Finding the share of S replaced by Se that gives Zn7HgS8 (Pm) the wanted maximum zone-centre vibration frequency

At which share of S replaced by Se does the maximum zone-centre vibration frequency of Zn7HgS8 (Pm) come to 212 cm⁻¹, within 5 cm⁻¹? We answer this with SevenNet-l3i5 calculations in SevenNet. Calculations are only available at the following settings: 0, 12.5, 50, 87.5 and 100 %.

The starting point is 87.5 %, with a result of 275 cm⁻¹.

Too high so far. Since one run gives no direction, we add a run at 100 % and get 209 cm⁻¹.

That falls within the tolerance, which finishes the search after two runs.